**Target band gap for Zn2SeS (R3m) and the pressure that yields it**

This entry searches for the pressure at which Zn2SeS (R3m) has a band gap of 2.90 eV, within 0.01 eV. All runs use GLLB-SC in GPAW. The crystal structures come from an earlier relaxation with r2SCAN. Runs are available only at 0, 1.5, 3 and 4.5 GPa.

The first run is at 0 GPa. It gives 2.62 eV. The first run used the setting at the end of the range, and its value was too low. Only settings on one side remain. The next run uses 3 GPa and gives 2.81 eV. The last two runs, joined by a straight line, point to about 4.4 GPa. The closest available setting is 4.5 GPa, which gives 2.90 eV. That is close enough to 2.90 eV. Search done after three runs.

Each run from the text above is listed here in the order it was done.

```
pressure (GPa)  band gap (eV)
0                        2.62
3                        2.81
4.5                      2.90
```